**Progress on finding a wanted formation energy among crystals of space group Pmm2**

Which of 14 crystals of space group Pmm2 has a formation energy of -1.44 eV/atom, within 0.10 eV/atom? We calculate the formation energy one candidate at a time with PBE in ABINIT 10.8.3. Each candidate comes with a known mean atomic mass, listed below.

```
candidate     mean atomic mass (u)
SiGeSn2                         85
KLiTa2O6                        50
AlGaSbN                         58
Ga2Tl2SbAsP2                   101
SiGe3O8                         31
SrZr2PbO6                       57
TaNbCoRu5                      105
AlGaBiN                         80
Co3Ir                           92
TiTa2MoSi8                      61
TaNbIrRu5                      121
AlGaAsN                         46
AlGaPN                          35
PtIrRuW                        168
```

Earlier results for crystals of space group Pmm2 show that those with a higher mean atomic mass mostly have a higher formation energy, and this guides the choice.

For Co3Ir, the first candidate, we get 0.01 eV/atom. To bring the value down, we take AlGaPN, a crystal with a lower mean atomic mass of 35 u. The result is -0.48 eV/atom. We are above the target and move to a lower mean atomic mass: SiGe3O8, at 31 u, yields -1.82 eV/atom. With three runs complete, we find no crystal that meets the goal of -1.44 eV/atom. The data and the guiding rule call for a mean atomic mass from 31 u to 35 u, and no untried candidate lies in that window. The closest we get is -1.82 eV/atom, for SiGe3O8.